Which of 11 crystals that contain bismuth has an effective electron mass of 0.52 mₑ, within 0.04 mₑ? This was determined by calculating the effective electron mass of one candidate at a time in GPAW with r2SCAN+D3(BJ).

From earlier calculations, band gap is available for every candidate and is given in the table below.

| candidate | structure | band gap (eV) |
|---|---|---|
| Bi2S2ICl | Pmn2_1 | 2.128 |
| BiSbS2I2 | Pmn2_1 | 1.888 |
| BiSb3Te2Se4 | Pm | 0.588 |
| InBi2SbTe6 | Cm | 0.475 |
| Mg3Bi2S2Cl8 | C2/m | 2.247 |
| BiI3 | R-3 | 2.742 |
| AuBiF4 | Cmmm | 0.720 |
| BiSbI6 | P312 | 2.184 |
| Bi2IClO2 | Pmn2_1 | 2.408 |
| Bi3SbTe3Se3 | Cm | 0.382 |
| Hg3Bi2S2Cl8 | C2/m | 3.423 |

Among crystals that contain bismuth, band gap and effective electron mass mostly rise together according to earlier results. This trend was used to pick the next candidate.

Bi3SbTe3Se3 was calculated first and gives 0.13 mₑ. As the result is below the target, BiSbS2I2 was chosen next for its larger band gap (1.888 eV). This gives 0.37 mₑ. A straight line through the last two results puts the target at a band gap of about 2.829 eV. Of the remaining candidates, BiI3 comes nearest (2.742 eV), and it gives 0.58 mₑ. The linear estimate based on the last two points gives a band gap of about 2.498 eV. Among the candidates not yet calculated, Bi2IClO2 is closest at 2.408 eV. It gives 0.55 mₑ. The result lies within tolerance, so this is the crystal being searched for.